# HgI (I4/mmm): finding the biaxial strain in the (001) plane that gives the wanted band gap

We calculate the band gap of HgI (I4/mmm) with rev-vdW-DF2 in VASP 6.6.1 at several values of the biaxial strain in the (001) plane, and stop when it reaches 0.80 eV within 0.02 eV. We restrict the search to -3, -2, -1 and 0 %, since the setup allows runs at these settings only.

At 0 %, the first calculation yields 1.16 eV. At the outermost setting the first run gives a value that is too high. The remaining candidates all lie on one side, and the next run, with −1 %, gives 1.05 eV.

The last two runs define a straight line that meets the target at roughly −3.3 %. We take −3 %, the nearest available setting, and obtain 0.80 eV. That meets the tolerance, and the search for 0.80 eV ends here.

The next table summarizes all runs described above, in the order in which we carried them out.

| strain (%) | band gap (eV) |
|---|---|
| 0 | 1.16 |
| −1 | 1.05 |
| −3 | 0.80 |